The question addressed here is what biaxial strain in the (100) plane gives AlAgTe2 (I-42d) a band gap of 1.140 eV, to within 0.008 eV. Each step is a calculation with PBEsol, carried out in VASP 6.6.1. The available settings are limited to -3, -1.5, 0, +1.5 and +3 %.

Starting at 0 %, the value obtained is 1.107 eV.

The value is below the target. With only one point the direction is unclear, so −1.5 % is tried next, giving 1.138 eV.

This meets the target within the tolerance, and the search finished after two runs.